Task: set the biaxial strain in the (11-20) plane so that the mean nearest-neighbour distance of Li16Nb2N8O (R-3) is 2.0146 Å, within 0.0010 Å. Method: PBE. Program: Quantum ESPRESSO. Only the settings -1.5, -0.75, 0, +0.75 and +1.5 % can be computed.

The search starts at 0 %. The result is 2.0109 Å. Result so far: too low. From physics, stretching a crystal usually moves its atoms apart. The search therefore continues with +1.5 %, which gives 2.0172 Å. The last two runs define a straight line. It meets the target near +0.88 %. The closest setting is +0.75 %, which gives 2.0145 Å. This lies within the tolerance. The search is complete after three runs.